In this exercise, the defect formation energy of 14 zinc vacancies is calculated one at a time with PBEsol in VASP 6.6.1 until one comes within 0.200 eV of 3.908 eV.

Before starting, look at the outward shift of the neighbours of the candidates, which earlier calculations provide:

```
candidate,crystal structure,defect,mean outward shift of neighbours (Å)
MgZnSeS,P3m1,"Zn vacancy, cell of 35 atoms",0.0
MgZn2Te3,P-4m2,"Zn vacancy (site 2 of 2), cell of 23 atoms",-0.2
ZnTe,P6_3mc,"Zn vacancy (site 1 of 3), cell of 35 atoms",-0.2
ZnCO3,R-3c,"Zn vacancy, cell of 39 atoms",0.1
MgZn2,cubic Laves,"Zn vacancy, cell of 23 atoms",-0.1
Zn4Te3Se,P-4m2,"Zn vacancy (next to 4 Te), cell of 31 atoms",-0.2
Zn2CdO3,P6_3mc,"Zn vacancy (site 2 of 2), cell of 35 atoms",0.3
Zn2CdHg3Te6,P3m1,"Zn vacancy (site 2 of 2), cell of 35 atoms",-0.1
MgZn4SeS4,R3m,"Zn vacancy (site 1 of 4), cell of 29 atoms",-0.2
Mg2ZnCdO4,P3m1,"Zn vacancy, cell of 31 atoms",0.2
MgZn2Cd3Te6,P3m1,"Zn vacancy (site 2 of 2), cell of 35 atoms",-0.1
Mg3ZnO4,Pm-3m,"Zn vacancy, cell of 31 atoms",0.1
MgZn,P6_3/mmc,"Zn vacancy, cell of 35 atoms",-0.1
Zn4SiGeO8,I-4,"Zn vacancy, cell of 27 atoms",0.1
```

In earlier results for zinc vacancies, crystals with a larger outward shift of the neighbours mostly show a higher defect formation energy. That is the rule used here to select candidates.

We start with the Zn vacancy in Zn2CdO3. Its defect formation energy comes out as 5.265 eV. That is too high, so the next candidate should have a smaller outward shift of the neighbours: the Zn vacancy in ZnCO3, with 0.1 Å. It gives 5.388 eV. For the Zn vacancy in ZnCO3, the value moved the wrong way. The outward shift of the neighbours alone does not decide the outcome, so we keep going. With the value above the target, the Zn vacancy in MgZnSeS is chosen for its smaller outward shift of the neighbours of 0.0 Å. It yields 3.979 eV. That is within the tolerance, so this crystal is the answer, found after three runs.